Among 10 crystals that contain manganese, one is sought whose maximum lasting d-shell moment equals 1.916 μB within 0.100 μB. The candidates are calculated one after the other with PBEsol+DMFT in w2dynamics. The geometries used here come from a relaxation carried out beforehand with PBEsol. The calculations assume a paramagnet at 600 K.

For each candidate, the maximum instantaneous d-shell moment has already been calculated. The values are as follows.

| candidate | structure | max. instantaneous moment of a d shell (μB) |
|---|---|---|
| Mn3Al | Cu3Au type | 2.6 |
| MnSn | P6/mmm | 2.8 |
| Ba2MnCu2Se2O2 | I4/mmm | 4.7 |
| MnPbAsF | P4/nmm | 4.4 |
| MnCo2Sn | Heusler | 3.7 |
| MnGaInTe4 | I-4 | 4.8 |
| Ba2TiMnSe6 | P-3m1 | 3.2 |
| Mn3Pt | P6_3/mmc | 2.1 |
| LaMnGe | P4/nmm | 3.0 |
| Mn3Zn12Fe | Im-3m | 2.7 |

Earlier results for crystals that contain manganese show that those with a larger maximum instantaneous d-shell moment mostly have a larger maximum lasting d-shell moment. This guides the choice of candidates.

The first crystal calculated is Mn3Zn12Fe, with a result of 2.204 μB. Since the value is too high, a candidate with a smaller maximum instantaneous d-shell moment is chosen, namely Mn3Al (2.6 μB). The calculation gives 1.866 μB. This lies within the tolerance, and the crystal is accordingly the one sought.